The question considered is which pressure brings the mean nearest-neighbour distance of AlGaO3 (R3c) to 1.889 Å, with a tolerance of 0.001 Å. It is answered by MACE-MPA-0 calculations in MACE. Results exist for the settings 0, 2.5, 5 and 10 GPa only. Intermediate settings were not computed.

The search begins at 0 GPa, where the result is 1.896 Å. As pressure usually brings the atoms closer together, and the value obtained so far was too high, the search continued with 2.5 GPa. The result was 1.889 Å. The result is close enough to 1.889 Å, so no further runs are needed. The search took two runs.